At which biaxial strain in the (010) plane does Mg2Zn3O5 (Imm2) have a band gap of 1.338 eV, within 0.005 eV? To find out, we run PBEsol calculations in GPAW 26.7.0 at several settings. Here the available settings are 0, +1.2, +2.4 and +3.6 %, and results exist for no others.

A first calculation at 0 % yields 1.350 eV. We started at one end of the available settings, and the value there is too high. Only the settings on the opposite side can help, so the next run uses +1.2 % and yields 1.337 eV. That is close enough to the target, and the search is complete after two runs. Interpolating between the runs, we estimate that a value of exactly 1.338 eV would lie at about +1.11 %.